### Determination of the biaxial strain in the (001) plane at which TiGe2O6 (C2) attains a specified volume per atom

For TiGe2O6 (C2), the biaxial strain in the (001) plane is to be found at which the volume per atom equals 15.8 Å³ within 0.1 Å³. Runs are made with PET-MAD-S 1.6 in UPET 0.3.1. The available settings are restricted to 0, +0.75, +1.5 and +2.25 %.

Starting at 0 %, the calculation yields 15.2 Å³. Because stretching a crystal usually gives it more volume, a value that is too low indicates on which side the search should continue. Accordingly, +1.5 % is tried next, and 15.6 Å³ is obtained. On a straight line through the last two results the target lies near +2.25 %. This is approximated by +2.25 %, which gives 15.8 Å³. The tolerance is met, and no further runs are needed. In all, three runs were made.

All runs are summarised in the following table, in chronological order.

| strain (%) | volume per atom (Å³) |
|---|---|
| 0 | 15.2 |
| 1.5 | 15.6 |
| 2.25 | 15.8 |